Our task is to find a crystal. It should have an elastic constant C13 of 40.24 GPa, within 2.00 GPa. The candidates are 13 crystals of space group P3m1, and we calculate them one by one with PBE in GPAW 26.7.0. For each candidate, the mean nearest-neighbour distance has been calculated before. These values are collected below.

\begin{tabular}{lr}
\hline
candidate & mean nearest-neighbour distance (Å) \\
\hline
YScInN3 & 2.33 \\
Zn2CdHgS4 & 2.43 \\
MgGeN2 & 1.90 \\
Cd2TeSe & 2.73 \\
Si3PbC4 & 1.93 \\
Li3LaSeC & 2.39 \\
Si3Sn & 2.44 \\
Si3Ge2Sn & 2.46 \\
ZnBeHgTe3 & 2.60 \\
AlIn3N4 & 2.07 \\
Si3GeC4 & 1.91 \\
WSiC2 & 1.95 \\
Si3SnC4 & 1.92 \\
\hline
\end{tabular}

The mean nearest-neighbour distance is a good guide here. For crystals of space group P3m1, earlier results show that a larger mean nearest-neighbour distance mostly means a lower elastic constant C13. We choose candidates with this in mind.

The search starts at Si3Ge2Sn. There the elastic constant C13 is 29.92 GPa. The result is below what we want. We turn to YScInN3, which has a smaller mean nearest-neighbour distance of 2.33 Å. Its calculation gives 80.75 GPa. A linear estimate from the last two results places the target near a mean nearest-neighbour distance of 2.43 Å. The closest remaining candidate is Zn2CdHgS4, at 2.43 Å, giving 39.84 GPa. This crystal is the one we wanted. The search ends after three runs.